**Which of the single layers has the wanted band gap?**

We search 10 single layers for a band gap of 4.678 eV, within 0.100 eV, calculating one candidate at a time with PBE+D3 in CP2K. From earlier calculations, each candidate has the following mean nearest-neighbour distance:

```
candidate    mean nearest-neighbour distance (Å)
CuTe                                        2.62
Ga2SeS                                      2.42
PbO                                         2.28
BN                                          1.45
Bi3SbTe4SeS                                 2.98
Cd2SbPS6                                    2.32
Bi3Se4                                      2.93
GaInTe2                                     2.67
BiSbSe3                                     2.86
GaInTeSe                                    2.65
```

The choice follows a trend seen in earlier results for single layers. Those with a larger mean nearest-neighbour distance mostly have a smaller band gap.

We begin the search with Ga2SeS and obtain 2.055 eV. Too low. A smaller mean nearest-neighbour distance should help, so we try BN (1.45 Å) and get 4.648 eV. So this is the crystal we want. The search takes two runs in total.